Among 13 crystals of space group P3m1 that contain palladium, which one reaches a Young's modulus of 92.68 GPa, to within 2.00 GPa? Candidates are calculated one by one with PET-OMAD-S in UPET.

Earlier calculations already give the mean nearest-neighbour distance for every candidate. These values are collected in the following table.

| candidate | mean nearest-neighbour distance (Å) |
|---|---|
| HgPd5 | 2.75 |
| InCuAgPd | 2.69 |
| PdPtSnBi | 2.74 |
| CuAuPdSn2 | 2.63 |
| Pd4TeSe7 | 2.53 |
| PdPtPbSb | 2.74 |
| CuAgPdBi | 2.70 |
| AuPdSnSb | 2.75 |
| InAuPdSb | 2.74 |
| PdPtSbAs | 2.66 |
| CsRbPdC2 | 2.18 |
| PdPtSnSb | 2.73 |
| GaAuPdSb | 2.66 |

The choice is guided by earlier results for crystals of space group P3m1 that contain palladium. In these, crystals with a larger mean nearest-neighbour distance mostly also have a higher Young's modulus.

PdPtSbAs is calculated first and gives 51.07 GPa.

The value falls short, so I move to HgPd5, where the mean nearest-neighbour distance is larger (2.75 Å). It gives 93.98 GPa.

The search is complete after two runs, since this crystal is the one that was looked for.